Our candidates are 12 crystals of space group R3m that contain phosphorus. The goal is a bulk modulus of 53.22 GPa, within 2.00 GPa. Each calculation uses PET-OMat-S in UPET and covers one crystal. Here is the mean nearest-neighbour distance of each candidate, as found in earlier calculations.

```
candidate	mean nearest-neighbour distance (Å)
Al7As5P2	2.4376
AlB3As2P2	2.0618
AlIn4As3P2	2.5727
Al3GaInP5	2.3955
Ga3In4P7	2.4585
Ga4InP5	2.3961
In5AsP4	2.5881
Al5Sb2As2P	2.5081
Ga7As5P2	2.4424
In7As5P2	2.6359
In5SbAs3P	2.6702
TiNbPC	2.2888
```

To choose, we use what earlier results show for crystals of space group R3m that contain phosphorus. Those with a larger mean nearest-neighbour distance mostly have a lower bulk modulus.

The first candidate is In5SbAs3P. Its bulk modulus comes out as 46.06 GPa. That is too low. So next we pick a crystal with a smaller mean nearest-neighbour distance: In7As5P2, at 2.6359 Å. It gives 50.66 GPa. This is too low, so we go to a crystal with a smaller mean nearest-neighbour distance. That is AlIn4As3P2, with 2.5727 Å. Its result is 54.32 GPa. It meets the target within the tolerance. We have found our crystal.